One candidate at a time, calculations with PBEsol in VASP 6.6.1 determine the band gap until one of 12 crystals of space group I-4 gives 0.582 eV within 0.060 eV. Earlier calculations provide the volume per atom of every candidate. The table shows these values.

| candidate | volume per atom (Å³) |
|---|---|
| BPSe4 | 22.3 |
| CaMgSi2P4 | 20.5 |
| BaCdW2O8 | 14.5 |
| LiCuHgPbTe4 | 31.6 |
| La8Sn5Pb | 32.4 |
| MgCuAgSiS4 | 19.6 |
| TlAgSn2P4 | 24.9 |
| AlInCu2Se4 | 22.7 |
| NbPS4 | 24.4 |
| TiZnCu2Se4 | 21.5 |
| AlInCu2Te4 | 28.2 |
| CaCu2PbSe4 | 26.2 |

Among crystals of space group I-4, a larger volume per atom mostly goes with a smaller band gap, according to earlier results. The search uses this to choose candidates. The first candidate is BaCdW2O8. Its band gap is 2.706 eV. That is too high, so the next candidate has a larger volume per atom: AlInCu2Te4, with a volume per atom of 28.2 Å³. It gives 0.541 eV. The search ends here, after two runs, with this crystal as the answer.